Identifying a crystal with a specified band gap among crystals of two elements

Among 11 crystals of two elements, a crystal is sought whose band gap lies within 0.20 eV of 2.94 eV. The band gap is obtained candidate by candidate from r2SCANh calculations in the unnamed plane-wave code.

Each candidate's mean atomic mass, known beforehand, is given in the following table.

| candidate | structure | mean atomic mass (u) |
|---|---|---|
| KBr | rock salt | 59.5 |
| Na2S | antifluorite | 26.0 |
| PtS2 | CdI2 type | 86.4 |
| PbSe | rock salt | 143.1 |
| ZnS | zinc blende | 48.7 |
| NaCl | rock salt | 29.2 |
| NaCl | CsCl type | 29.2 |
| TlCl | CsCl type | 119.9 |
| RbBr | rock salt | 82.7 |
| Li2Se | antifluorite | 31.0 |
| CsCl | CsCl type | 84.2 |

For crystals of two elements, a higher mean atomic mass has mostly been accompanied by a smaller band gap in earlier results. This relation is used to direct the search.

The search started from KBr, for which the calculated band gap is 5.70 eV.

The last result is too high, so a crystal with a higher mean atomic mass was taken next: TlCl, with a mean atomic mass of 119.9 u. It gave 3.01 eV.

This identifies the crystal sought, and no further candidates need to be examined.